Task: find the pressure at which the lattice parameter a of TaNb3N4 (R-3m) reaches 3.105 Å, within 0.001 Å. Each run calculates the lattice parameter a with r2SCAN in the unnamed plane-wave code. The available settings are 0, 1.5, 3 and 4.5 GPa. Runs at other settings are not possible.

A first run at 4.5 GPa yields 3.096 Å. The value is too low, and pressure usually shortens the lattice parameters. The next setting is therefore 1.5 GPa, with a result of 3.105 Å. This meets the target 3.105 Å within the tolerance. The search ends here, after two runs.